Which share of Zn replaced by Mg gives ZnO (zinc blende) a Young's modulus of 112.1 GPa, to within 0.7 GPa? Runs with LDA in VASP 6.6.1 settle the question. Only the settings 0, 25, 50, 75 and 100 % are available for runs.

The first run, at 100 %, gives 126.6 GPa. The first value is too high, and the setting behind it already lies at the edge of the range. The remaining candidates all lie on one side, and 50 % comes next. It yields 119.2 GPa. Drawing a straight line through the last two results puts the target near 2 %. The run at 0 %, the nearest setting, gives 111.7 GPa. With this result the search is complete.